Calculations with PET-OMat-S in UPET were used to find the strain along [100] under uniaxial stress at which TaCoIrRu (Pmmm) attains a mean nearest-neighbour distance of 2.6808 Å, within 0.0010 Å. Results can be obtained at -1.6, -0.8, 0, +0.8 and +1.6 %, and at no other settings.

Initially, a value of 2.7006 Å was obtained at +0.8 %. The result up to this point was too high. This, together with the fact that stretching a crystal usually moves its atoms apart, led to −0.8 % being calculated next, and 2.6877 Å was obtained. A straight line through the last two runs reaches the target at about −1.66 %. The nearest available setting, −1.6 %, gave 2.6815 Å. This lies within the tolerance, and the search was ended after three runs.